Ba2CuO3 (Immm): transverse strain against strain along [010] under uniaxial stress

The question is what strain along [010] under uniaxial stress brings the transverse strain of Ba2CuO3 (Immm) to 0.719 %, give or take 0.070 %. It is settled by r2SCAN calculations in VASP 6.6.1. The choice is restricted to -2.4, -1.2, +1.2 and +2.4 %.

At +2.4 %, the first calculation gives -0.641 %. The value so far is too low. Since a crystal that is stretched in one direction usually shrinks across it, the next setting is -1.2 %, on the side this points to. It gives 0.353 %.

The last two runs, joined by a straight line, point to about -2.5 %. The run is made at -2.4 %, the nearest setting, and gives 0.724 %. This is close enough, and the search ends.

For reference, the runs above in the order they were made.

| strain (%) | transverse strain (%) |
|---|---|
| 2.4 | -0.641 |
| -1.2 | 0.353 |
| -2.4 | 0.724 |